# Setting the net spin moment per atom of Fe (bcc) by variation of thickness of a film with (001) faces

The thickness of a film with (001) faces giving a net spin moment per atom of 2.47 μB ± 0.01 μB for Fe (bcc) is sought. Runs are made with AM05 in SIESTA 5.4.2. The calculations used structures previously relaxed with PBEsol. Runs are possible only at the following settings: 5.6, 7, 8.4 and 9.8 Å.

At 7 Å, 2.60 μB is obtained. Above target. To learn the direction, 5.6 Å is tried next: 2.69 μB. Moving the other way, to 8.4 Å, a value of 2.58 μB is obtained. The value moved toward the target without reaching it. At 9.8 Å, further along, 2.48 μB is obtained. This is within the tolerance, and the search ends.